Which of 13 crystals that contain magnesium has a minimum direct gap of 2.0 eV within 0.1 eV? To answer this, the minimum direct gap was calculated candidate by candidate using PBEsol in VASP 6.6.1. The volume per atom of each candidate, taken from earlier calculations, is listed below.

<table>
<tr><th>candidate</th><th>structure</th><th>volume per atom (Å³)</th></tr>
<tr><td>Mg2ZnCdS4</td><td>Cm</td><td>22.2</td></tr>
<tr><td>KLaMg2O4</td><td>P4/mmm</td><td>14.5</td></tr>
<tr><td>RbLiMgF4</td><td>P4/mmm</td><td>14.9</td></tr>
<tr><td>BaMg2S3</td><td>Cmcm</td><td>25.3</td></tr>
<tr><td>Ca2MgBi2H4O10</td><td>P-1</td><td>12.2</td></tr>
<tr><td>Mg4Te2SeS</td><td>P-42m</td><td>28.5</td></tr>
<tr><td>MgZn2CdO4</td><td>Ima2</td><td>13.5</td></tr>
<tr><td>Mg2Cd4Te3S3</td><td>P3m1</td><td>28.6</td></tr>
<tr><td>MgSiN2</td><td>I-42d</td><td>10.6</td></tr>
<tr><td>MgCdS2O8</td><td>Amm2</td><td>11.8</td></tr>
<tr><td>MgHfAl2O6</td><td>Imm2</td><td>9.5</td></tr>
<tr><td>Mg2AsI</td><td>R3m</td><td>31.2</td></tr>
<tr><td>MgSnPbBr6</td><td>P312</td><td>31.1</td></tr>
</table>

Earlier results for crystals that contain magnesium show that those with a larger volume per atom mostly have a smaller minimum direct gap. This trend guided the choice of candidates.

1. First, MgHfAl2O6 was calculated. The result is 3.9 eV.
2. This is above the target, so a crystal with a larger volume per atom was chosen next: Mg2ZnCdS4, whose volume per atom is 22.2 Å³. It gives 2.1 eV.

This crystal meets the criterion, and the search stops here.